Question: at which biaxial strain in the (0001) plane does the in-plane stress of LiAlO2 (R-3m) reach -13.72 GPa, within 1.00 GPa? Calculations with PBEsol in VASP answer it. The accessible settings are limited to -2.4, -1.2, +1.2 and +2.4 %.

The search starts at +2.4 %, which gives 10.75 GPa. The result so far is too high. As more stretching needs more tensile stress, the search moves to -1.2 %, which yields -6.24 GPa. Drawing a straight line through the last two results puts the target near -2.8 %. The run at -2.4 %, the nearest setting, gives -13.15 GPa. This lies within the tolerance of the target, so no further run is needed. Total: three runs.